# Search among crystals of space group P4/m that contain oxygen for a crystal with a set density

The question addressed is which of 8 crystals of space group P4/m that contain oxygen has a density of 7.0 g/cm³, within 0.1 g/cm³. The density is calculated one candidate at a time with PET-MAD-S 1.6 in UPET 0.3.1.

The following table gives the mean atomic mass, already known, for each candidate.

```
candidate  mean atomic mass (u)
Li2WSnO6                  41.24
Li2TiWO6                  34.16
MoTe3O12                  41.92
Li2WSiO6                  32.18
Li2WGeO6                  36.63
Li2BiSbO6                 44.06
Li2HfWO6                  47.22
Li2WPbO6                  50.09
```

In choosing candidates, use is made of earlier results for crystals of space group P4/m that contain oxygen, in which a higher density was mostly found where the mean atomic mass was higher.

A first calculation was made for Li2TiWO6, giving 5.4 g/cm³.

The value is too low. The search moves to a higher mean atomic mass. For Li2WPbO6, with 50.09 u, the result is 6.9 g/cm³.

With this result, the crystal sought is identified, and the search is stopped.